Calculations with r2SCAN+D3(BJ)-ATM+SOC in the unnamed plane-wave code were used to determine at which biaxial strain in the (0001) plane the minimum direct gap of Li2ZrTeO6 (R3) came to 4.181 eV, within 0.005 eV. The calculations were restricted to the settings -1.6, -0.8, 0, +0.8 and +1.6 %, and no other values were accessible.

At 0 %, the first run gave 4.140 eV. The value was too low. Since one run alone did not show which way to go, a second run followed at -0.8 %, giving 4.170 eV. The change had been in the right direction but too small, so -1.6 % was tried next and gave 4.197 eV. The target of 4.181 eV lay between the results for -1.6 % and -0.8 %, which were neighbouring settings, but neither result was within the tolerance. The closer of the two was -0.8 %, with 4.170 eV. A straight line between the two results reached the target at about -1.13 %.